Selecting crystals that contain silver by mean nearest-neighbour distance

The mean nearest-neighbour distance of 12 crystals that contain silver is calculated one by one with WC in SIESTA until one comes to 2.8775 Å within 0.0400 Å. Candidates listed with their known mean atomic mass:

```
candidate,mean atomic mass (u)
LiTaNbAgO6 (R3),48
AlGa3Ag4O8 (R-3m),50
MgAg3 (Cu3Au type),87
Ga4Ag2As2Se3S (C2),76
Ca3Ag3AsP2 (P-62m),65
Li2AlAg (F-43m),37
Ba6AgBiN2 (P-6m2),117
AlCu2Ag (F-43m),65
ZnAg3 (Cu3Au type),97
AgGaS2 (I-42d),60
BaAg2O2 (I4_1/amd),77
ZnAg2SnS4 (Ama2),66
```

In earlier results for crystals that contain silver, those whose mean atomic mass is higher mostly have a larger mean nearest-neighbour distance. The selection follows this rule, restricted to crystals that contain silver.

The first candidate is Ca3Ag3AsP2, with a mean nearest-neighbour distance of 2.7552 Å.

Below target, so a higher mean atomic mass is needed. Ga4Ag2As2Se3S, at 76 u, gives 2.4351 Å.

The result for Ga4Ag2As2Se3S moved away from the target, against the rule of thumb, so the mean atomic mass is not all that counts. The search continues. The next candidate, Ba6AgBiN2, has a higher mean atomic mass of 117 u and gives 2.8761 Å.

With this result the crystal meets the target of 2.8775 Å, after three runs in all.